The question is at which strain along [001] under uniaxial stress the band gap of C (diamond) reaches 3.73 eV, within 0.03 eV. Calculations with PBE in Quantum ESPRESSO 7.5 answer it. Calculations are available only at 0, +1.5, +3 and +4.5 %, so the answer must be chosen from these settings.

In the first run, at 0 %, the value obtained is 4.18 eV.

The opening run, at the outermost setting, returned a value that is too high. The remaining candidates all lie on one side of it, so +3 % follows, with a result of 3.71 eV. This meets the target of 3.73 eV within the tolerance, and no further runs are needed.